Among 13 crystals that contain rhodium, which one has a mean nearest-neighbour distance of 2.4766 Å, within 0.0090 Å? I find out with LDA calculations in VASP, one crystal at a time. The mean atomic mass of each candidate is already known and listed below.

| candidate | mean atomic mass (u) |
|---|---|
| Rh2WMo (P4/mmm) | 121.4 |
| Al3Rh (P6_3/mmc) | 46.0 |
| Li2GaRh (F-43m) | 46.6 |
| CoRh (Cmmm) | 80.9 |
| NbAl5Rh4 (P4/mmm) | 63.9 |
| RhIr (R-3m) | 147.6 |
| Ag4HgRh2Si (R3m) | 108.2 |
| CuRh2 (I4/mmm) | 89.8 |
| AgRh (P3m1) | 105.4 |
| Al2RhRu (Heusler) | 64.5 |
| Al3Ni2Rh (P4/mmm) | 50.2 |
| RhW (P4/mmm) | 143.4 |
| CuRh (P3m1) | 83.2 |

For crystals that contain rhodium, a higher mean atomic mass has mostly gone with a larger mean nearest-neighbour distance in earlier results, and this guides my choice.

1. My first calculation is for CuRh2, which gives 2.5974 Å.
2. Too high. The next candidate should have a lower mean atomic mass, so I pick Al3Rh (46.0 u), which gives 2.4814 Å.

With this result I have found the crystal I was looking for.